Candidates from films that contain oxygen for a given electron affinity

Question: which of 11 films that contain oxygen has an electron affinity of 5.0 eV, within 0.1 eV? The electron affinity is calculated for one candidate at a time, with LDA in SIESTA. All calculations start from structures relaxed with PBE.

Listed here: band gap for every candidate, taken from earlier calculations.

```
candidate       crystal structure    film  band gap (eV)
HfCdO3(001)                  C2/m  21.2 Å           2.38
MgO(11-20)               P6_3/mmc   5.3 Å           3.10
TiWO5(100)                 Pmn2_1   9.5 Å           1.00
SnO2(100)                P4_2/nmc   7.2 Å           0.25
CaSnO3(001)                  Pnma   8.4 Å           1.13
HfO2(001)                  P2_1/c   7.9 Å           4.10
Al4SiO8(001)                 C2/m  22.3 Å           2.47
LiNbO3(11-20)                 R3c   5.2 Å           3.42
ZrHfO4(110)                I4_1/a   7.2 Å           3.49
LiTaO3(11-20)                 R3c   5.2 Å           3.71
Li2AlGaO4(010)               C2/m   7.2 Å           2.53
```

Among films that contain oxygen, a larger band gap mostly goes with a smaller electron affinity, according to earlier results. The choice follows this.

1. Starting with HfCdO3(001), the electron affinity comes out at 4.1 eV.
2. The result is below target. Next comes TiWO5(100), whose band gap is smaller at 1.00 eV, and it gives 5.8 eV.
3. Since the value is too high, a crystal with a larger band gap is chosen next. This is CaSnO3(001), with 1.13 eV, and it gives 5.0 eV.

Close enough to 5.0 eV, so this crystal is the answer. Stopped after three runs.